Calculations with PBEsol in Quantum ESPRESSO 7.5, done one candidate at a time, are used to find which of 11 crystals that contain copper has a Grüneisen parameter of 2.167 within 0.040. Known values of the formation energy from earlier calculations are collected for all candidates here.

| candidate | formation energy (eV/atom) |
|---|---|
| Ti4Al3Cu (I4/mmm) | −0.3412 |
| Al2CuRh (P4/mmm) | −0.6541 |
| GaCuSe2 (I-42d) | −0.4548 |
| ScCu (CsCl type) | −0.2799 |
| Ba2CuIO2 (R-3m) | −2.0158 |
| TiGaCu2 (Heusler) | −0.2774 |
| ScCu2Si2 (I4/mmm) | −0.5616 |
| AlNiCu2 (F-43m) | −0.2726 |
| Al2CuAg (P2/m) | −0.0657 |
| AlCu (WC type) | −0.1333 |
| Cu2Pt (Immm) | −0.1133 |

Within crystals that contain copper, earlier results link a higher formation energy to a larger Grüneisen parameter in most cases, which guides the choice of candidates.

Starting with Al2CuAg gives 2.275. With the result too high, AlCu is chosen for its lower formation energy of −0.1333 eV/atom. It returns 2.093. The value is below the target. A candidate with a higher formation energy, Cu2Pt at −0.1133 eV/atom, gives 2.203. The search ends here, since this crystal meets the target of 2.167.